# Which biaxial strain in the (100) plane gives GaAsP2Se6 (P2_1) the volume per atom we want?

Calculations with PBEsol, run in VASP, are used here to find the biaxial strain in the (100) plane that brings the volume per atom of GaAsP2Se6 (P2_1) to 23.7 Å³ within 0.1 Å³. Runs are possible at -2, -1, 0, +1 and +2 %, and at no other settings.

Starting at +2 %, the calculation gives 24.5 Å³.

The result so far is too high, and physics points the way: stretching a crystal usually gives it more volume. Moving accordingly to +1 % gives 24.1 Å³.

A linear estimate puts the target at about 0.0 %. With 0 % as the closest available setting, the calculation returns 23.7 Å³.

Close enough: the search is complete.